Calculations with PBEsol in VASP are used to answer one question: at which strain along [0001] under uniaxial stress does LaLuCO (R3m) reach a mean nearest-neighbour distance of 2.443 Å, within 0.001 Å? Not every setting can be computed. The runs are limited to -3, -1.5, 0, +1.5 and +3 %.

At +3 %, the starting point, the value comes out as 2.438 Å.

The opening run, at one extreme of the settings, fell short of the target. Because of this, only settings on one side are left. We try 0 % next and obtain 2.453 Å.

Drawing a straight line through the last two results, we expect the target near +2.0 %. We run at +1.5 %, the closest setting available, and obtain 2.443 Å.

We are now within the tolerance, and the search is complete.